Calculations with PBE in ABINIT are used to find the strain along [010] under uniaxial stress at which SiGeO4 (Cmmm) has a band gap of 2.45 eV, within 0.01 eV. Only the settings 0, +1, +2 and +3 % are available for runs.

The initial calculation is performed at +2 % and yields 2.52 eV.

A second run at +3 % is needed, because the first value is too high and one run gives no direction. It yields 2.45 eV.

The result is close enough to 2.45 eV, so the search is ended. In total, two runs were made.